For CoCu4 (C2/m), which thickness of a film with (100) faces gives a mean nearest-neighbour distance of 2.508 Å within 0.001 Å? Calculations with MEAM in LAMMPS 22 Jul 2025 answer this. We can run at 3.6, 7.3, 10.9 and 14.6 Å and at no other setting.

Start at 3.6 Å. Result: 2.487 Å.

Too low on the first run, which used an end setting. The remaining settings all lie on one side. Next: 10.9 Å. Result: 2.508 Å. The result is close enough to 2.508 Å. The search ends here, after two runs.